### Matching a wanted band gap within crystals of four elements

The question is which of 11 crystals of four elements has a band gap of 5.0 eV. A tolerance of 0.2 eV is allowed. Each candidate is calculated one at a time with PBEsol0 in VASP. The geometry of each crystal was first relaxed with PBEsol. Below, each candidate appears with its known mean atomic mass.

\begin{tabular}{lrr}
\hline
candidate & structure & mean atomic mass (u) \\
\hline
Y2ScAlO6 & P-6m2 & 34.57 \\
Cd2HgSeS2 & P3m1 & 94.75 \\
AlGaSbP & P3m1 & 62.36 \\
CaCdAsI & P-6m2 & 88.58 \\
Cs2GeI3Cl3 & R3m & 91.72 \\
Si2GeSnO8 & P1 & 31.29 \\
GaInCu2O4 & P-3m1 & 46.95 \\
AlGaP2S8 & C2 & 34.59 \\
CdAg2GeSe4 & I-42m & 89.58 \\
Sc2ZnSnO6 & P-6m2 & 37.00 \\
NaLi3Ge8N12 & Cm & 33.04 \\
\hline
\end{tabular}

For crystals of four elements, mean atomic masses and band gaps mostly move in opposite directions in earlier results. So a higher mean atomic mass points to a smaller band gap. The choice follows this rule.

The search begins with GaInCu2O4. It gives 2.5 eV. The value falls short of the target. We pick a lower mean atomic mass. NaLi3Ge8N12 has 33.04 u and yields 4.9 eV. This crystal is the one we were looking for. The search ends.